Suppose we need the mean nearest-neighbour distance of Ga2In2AsN3 (Pm) to be 2.1003 Å, within 0.0005 Å. We find the strain along [100] under uniaxial stress that achieves this by calculating with GFN1-xTB in tblite at one setting after another. Keep in mind that the search is limited to the settings -1.5, -0.75, 0, +0.75 and +1.5 %, because runs can only be carried out at these.

The first run, at 0 %, gives 2.0952 Å.
The result so far is too low. Since stretching a crystal usually moves its atoms apart, the next setting should lie on the side that corrects this, so we ran +0.75 %, which gave 2.0974 Å.
The last two runs define a straight line, and it meets the target at about +1.74 %. Since +1.5 % is the nearest setting we can use, we run there and find 2.1000 Å.
This meets the target within the tolerance, and the search stops here. All together, three runs were made.